We want the pressure at which ZrZnAgC2 (I-4m2) has a density of 5.30 g/cm³, to within 0.01 g/cm³, and we find it with PBE calculations in the unnamed code. Results can be obtained for 0, 1.5, 3 and 6 GPa and nothing in between.

To begin with, a run at 3 GPa gives 5.16 g/cm³.

The value so far is too low. Since pressure raises the density, the next setting to try is 6 GPa, which gives 5.30 g/cm³. That is within the tolerance, so the search ends here after two runs.